# Finding the biaxial strain in the (001) plane that sets the volume per atom of Al2Cu (C2/m)

The aim is to find the biaxial strain in the (001) plane at which Al2Cu (C2/m) has a volume per atom of 13.74 Å³ within 0.02 Å³, using EAM calculations in LAMMPS 22 Jul 2025. Runs are available only at -1, -0.5, 0, +0.5 and +1 %.

A first calculation at 0 % yields 13.54 Å³. The result so far is too low. Since stretching a crystal usually gives it more volume, the next run uses +0.5 %, which gives 13.63 Å³. The last two results, joined by a straight line, point to about +1.11 %. We run the nearest available setting, +1 %, and obtain 13.73 Å³. This is within the tolerance, and the search ends.